The question considered here is the biaxial strain in the (001) plane at which Ge4TeSe2S (Pm) attains an effective hole mass of 0.275 mₑ, with a tolerance of 0.010 mₑ. Calculations with rev-vdW-DF2, carried out in VASP, are used to answer it. Calculations are available only at -1, 0, +1 and +2 %.

The first run, at 0 %, gives 0.323 mₑ. This is above the target. As a single run does not show which direction to take, a second run is made at +1 %. It gives 0.394 mₑ. The last two results, joined by a straight line, point to about -0.7 %. The nearest available setting is used, at -1 %, and gives 0.270 mₑ. This lies within the tolerance, and no further runs are required.